# Searching crystals that contain tantalum for a wanted value of Young's modulus

Out of 11 crystals that contain tantalum, the aim was to find one with a Young's modulus of 387 GPa, allowing 10 GPa. Candidates were calculated one after another with PET-MAD-S 1.6 in UPET. From earlier calculations, the formation energy was available for all candidates, as shown here.

| candidate | formation energy (eV/atom) |
|---|---|
| TaV2 (cubic Laves) | -0.121 |
| Ta2AsP (Imm2) | -0.819 |
| Ta4Al3 (P6/mmm) | -0.313 |
| TaRuGe (P-6m2) | -0.375 |
| TiTaAl2 (P4/mmm) | -0.371 |
| Hf2Ta3C5 (R-3m) | -0.902 |
| TaNbCN (P4/mmm) | -0.896 |
| Ta2Nb2PN3 (C2) | -0.993 |
| TaMoC2 (C2/m) | -0.329 |
| TaReSi4 (C2/m) | -0.353 |
| Ta2NbV3N6 (P-6) | -1.247 |

The choice was guided by earlier results for crystals that contain tantalum: among them, a higher formation energy mostly came with a lower Young's modulus.

For the first candidate, Ta2NbV3N6, the calculation gave 478 GPa. Being too high, the result led to the choice of Ta2Nb2PN3, a crystal with a higher formation energy of -0.993 eV/atom, which yielded 427 GPa. According to a straight line through the two latest points, the target corresponded to a formation energy near -0.794 eV/atom. We chose Ta2AsP, whose formation energy of -0.819 eV/atom came closest, and obtained 262 GPa. Treating the last two results as lying on a straight line suggested a formation energy of about -0.951 eV/atom, so Hf2Ta3C5, with -0.902 eV/atom, was calculated next, yielding 385 GPa. This crystal met the target within the tolerance, and the search ended after four runs.